Control of density in Si5SnC6 (Cm) by biaxial strain in the (001) plane

The aim is to find the biaxial strain in the (001) plane at which Si5SnC6 (Cm) has a density of 4.16 g/cm³, within 0.01 g/cm³. The density is calculated with PBEsol in the unnamed plane-wave code. Calculations are available only at -1.2, 0, +1.2 and +2.4 %.

At +2.4 %, the first run yields 3.97 g/cm³. Given that stretching a crystal usually lowers its density and that the present value is too low, the next run uses +1.2 %. Its result is 4.03 g/cm³. From a linear estimate through the last two points, the target lies at about -1.4 %. The run at the nearest available setting, -1.2 %, gives 4.16 g/cm³. This run is within the tolerance, and the search concludes after three runs.